Finding the biaxial strain in the (001) plane that gives Rb2MnTe2 (Ibam) the wanted density

Goal: find the biaxial strain in the (001) plane at which the density of Rb2MnTe2 (Ibam) is 4.31 g/cm³, give or take 0.01 g/cm³. The calculations are done with PBEsol in GPAW 26.7.0. Only a fixed set of settings is available for runs, namely -2.25, -1.5, -0.75 and 0 %.

The first run, at 0 %, gives 4.17 g/cm³. Given that stretching a crystal usually lowers its density, and with the last value too low, the search moves on to −1.5 %. That run gives 4.26 g/cm³. A linear estimate from the last two runs gives about −2.33 %. The nearest setting we can use is −2.25 %, and it gives 4.31 g/cm³. This falls inside the tolerance, so the search is finished.

For reference, this is the full list of runs, oldest first:

| strain (%) | density (g/cm³) |
|---|---|
| 0 | 4.17 |
| −1.5 | 4.26 |
| −2.25 | 4.31 |